**Selection among crystals with the half-Heusler structure by minimum optical phonon frequency**

Problem: from 10 crystals with the half-Heusler structure, find a crystal with a minimum optical phonon frequency of 142.28 cm⁻¹ (tolerance 8.00 cm⁻¹). The minimum optical phonon frequency is computed with PET-OMAD-S in UPET for one candidate at a time.

The mean atomic mass of each candidate is already known and listed below.

| candidate | mean atomic mass (u) |
|---|---|
| LiHgN | 73.8 |
| LiHgP | 79.5 |
| SrClF | 47.4 |
| MgPtSb | 113.7 |
| MgZnSn | 69.5 |
| LiMgP | 20.7 |
| ZrCoBi | 119.7 |
| ZnInGe | 84.3 |
| LiCdN | 44.5 |
| LiZnN | 28.8 |

For crystals with the half-Heusler structure, earlier results suggest that a higher mean atomic mass usually comes with a lower minimum optical phonon frequency, so the choice follows that trend.

1. For LiHgN, chosen first, the result is 157.02 cm⁻¹.
2. The last value is too high. Choosing a higher mean atomic mass leads to LiHgP, with a mean atomic mass of 79.5 u, which gives 158.16 cm⁻¹.
3. The result for LiHgP departs from the expected trend and takes the value away from the target, so the mean atomic mass cannot be all that matters. The search continues. A candidate with a higher mean atomic mass should bring the value down. The next one is MgPtSb, whose mean atomic mass is 113.7 u, and it gives 137.18 cm⁻¹.

Since this value is within the tolerance of the target, the crystal is the one sought, found after three runs.